Calculations with PBE+D4, performed in CP2K for one candidate at a time, are used to find which of 15 crystals that contain selenium has an effective hole mass of 0.214 mₑ to within 0.020 mₑ.

For each candidate, the band gap is available from earlier calculations. The values are as follows.

| candidate | band gap (eV) |
|---|---|
| Ga2TeSe (P-3m1) | 0.30 |
| Zn2Cd4Te4SeS (C2) | 0.55 |
| InSbSe3 (R3m) | 0.35 |
| Li4SeS (R-3m) | 3.31 |
| GaInSe2 (P6_3mc) | 0.37 |
| Cd4Se3S (P-43m) | 0.64 |
| MgZnSe2 (R3m) | 1.54 |
| MgZn2Se3 (I-4m2) | 1.59 |
| Zn8Te4SeS3 (I-4m2) | 0.90 |
| ZnCd3Te2Se2 (Cmm2) | 0.50 |
| Al2Se3 (R3) | 1.09 |
| Zn2HgSe2S (I-4m2) | 0.39 |
| Ga4TeSeS2 (R3m) | 0.31 |
| Al2SeS (R3m) | 1.12 |
| Zn8Te4Se3S (I-4m2) | 0.90 |

Earlier results for crystals that contain selenium show that those with a larger band gap mostly have a larger effective hole mass. This guides the choice of candidates.

For Ga2TeSe, the first candidate, the effective hole mass comes out as 0.103 mₑ. The value is below the target. A larger band gap is therefore sought, and Cd4Se3S (0.64 eV) is calculated next, giving 0.175 mₑ. Since the result is too low, the search moves to a larger band gap. The candidate Zn8Te4Se3S, whose band gap is 0.90 eV, gives 0.202 mₑ. This result matches the target within the tolerance, so the crystal is the one being looked for. The search required three runs.